Which of 10 crystals of space group C2 has a band gap of 1.868 eV, within 0.200 eV? We calculate the band gap one candidate at a time with r2SCAN in VASP.

The table lists each candidate with its known mean atomic mass.

```json
[
  {"candidate": "Zn2Cu4SiGeS8", "mean atomic mass (u)": 46},
  {"candidate": "MgCdSi4Sn2O12", "mean atomic mass (u)": 34},
  {"candidate": "Al2B3Sb5", "mean atomic mass (u)": 70},
  {"candidate": "Na3Li2ReO6", "mean atomic mass (u)": 30},
  {"candidate": "Si2GePbO8", "mean atomic mass (u)": 39},
  {"candidate": "Si2GeCO8", "mean atomic mass (u)": 22},
  {"candidate": "Ta3Si5Ge", "mean atomic mass (u)": 84},
  {"candidate": "Si2SnCO8", "mean atomic mass (u)": 26},
  {"candidate": "Ta4RuOs3", "mean atomic mass (u)": 174},
  {"candidate": "In3Cu5O4", "mean atomic mass (u)": 61}
]
```

Guided by earlier results for crystals of space group C2, in which the band gap is mostly smaller where the mean atomic mass is higher, the search proceeds accordingly.

1. The search begins with Ta3Si5Ge. Its calculated band gap is 0.000 eV.
2. Too low: the next candidate needs a lower mean atomic mass. Si2GePbO8, at 39 u, yields 2.466 eV.
3. From a straight line through the latest two points, the target corresponds to a mean atomic mass of about 50 u. We calculate Zn2Cu4SiGeS8 (46 u), the closest match, and obtain 1.264 eV.

The search ends without a match. The results so far and the guiding rule place the wanted crystal at a mean atomic mass between 39 u and 46 u, yet no untried candidate lies in that interval. The closest result, 2.466 eV, belongs to Si2GePbO8.